# A search over the share of Mg replaced by Ti for a target elastic constant C33 of MgB2 (P6/mmm)

This search targets an elastic constant C33 of 442.6 GPa (within 10.0 GPa) for MgB2 (P6/mmm) by varying the share of Mg replaced by Ti. All runs use PBEsol in Quantum ESPRESSO. Only the settings 0, 25, 75 and 100 % could be computed, so the answer has to be chosen from among them.

The initial run at 100 % gives a value of 479.1 GPa. My first result, obtained at one limit of the settings, exceeded the target. With only one direction left to explore, I ran 75 % next and obtained 436.8 GPa. This matches the target of 442.6 GPa within the tolerance, so I stopped the search after two runs.